Which of 8 crystals of space group R-3 has a net spin moment per atom of 0.50 μB, within 0.02 μB? To find out, we calculate the net spin moment per atom with r2SCAN in GPAW 26.7.0, one candidate at a time.

From previous calculations, the candidates have these values of volume per atom:

\begin{tabular}{lr}
\hline
candidate & volume per atom (Å³) \\
\hline
NiSnO3 & 11.1 \\
NaSc2FeO6 & 11.5 \\
NaY2FeO6 & 11.7 \\
MnZnC2O6 & 9.8 \\
CuSnO3 & 11.3 \\
TiCoO3 & 10.2 \\
MnSnO3 & 12.1 \\
MgMn4S6 & 17.7 \\
\hline
\end{tabular}

Previous results give us a rule of thumb for crystals of space group R-3. When their volume per atom is larger, their net spin moment per atom is mostly smaller, and this guides the choice.

The first candidate is NiSnO3, with a net spin moment per atom of 0.00 μB.

Since the value falls short, we look for a smaller volume per atom and choose MnZnC2O6, with 9.8 Å³. Its result is 0.50 μB.

With this result, the search is over: this is the crystal we wanted, found after two runs.